**Choosing from films that contain silicon on the basis of ionisation energy**

Candidates are drawn from 16 films that contain silicon, and for each in turn the ionisation energy is calculated with HSE06 in VASP. The aim is a value of 6.1 eV, within 0.2 eV. The crystal structures had previously been relaxed with PBE.

The following table gives, for each candidate, the band gap as found in earlier calculations.

| candidate | crystal structure | film | band gap (eV) |
|---|---|---|---|
| Si3Ge(010) | P2_1/m | 3.9 Å, H-capped | 3.643 |
| MgSiN2(010) | Pna2_1 | 9.7 Å | 4.136 |
| SiSn(100) | Pmm2 | 14.9 Å, H-capped | 1.320 |
| SiGeSn2(11-20) | R3m | 8.7 Å, H-capped | 1.515 |
| ZrSiN2O(010) | Cc | 8.6 Å | 3.668 |
| Ru2SiGe(001) | P2_1 | 9.7 Å | 0.415 |
| ZrSiC2(11-20) | P6_3mc | 8.3 Å | 1.698 |
| SiGe(11-20) | R-3m | 9.9 Å, H-capped | 1.621 |
| SiCO4(110) | C222_1 | 4.5 Å | 8.333 |
| Mg6SiGeSn(100) | Imm2 | 9.2 Å | 0.876 |
| TiSiO4(010) | Cmmm | 15.9 Å | 2.407 |
| Mg2Si(110) | – | 11 Å, Mg at the surface | 0.698 |
| Si3Sn(11-20) | R3m | 6.1 Å, H-capped | 2.119 |
| TiSiC2(11-20) | P3m1 | 6.4 Å | 1.702 |
| HfSi2O6(001) | – | 8 Å, Hf at the surface | 2.148 |
| K2SiF6(110) | – | 12 Å, F at the surface | 8.733 |

The choice is guided by earlier results for films that contain silicon, in which a larger band gap is mostly accompanied by a higher ionisation energy. The first candidate is TiSiC2(11-20), with an ionisation energy of 4.9 eV. The result falls short of the target. The next candidate is therefore Si3Ge(010), whose band gap is larger at 3.643 eV, and it yields 6.1 eV. The result falls within the tolerance of the target, so this is the crystal being sought.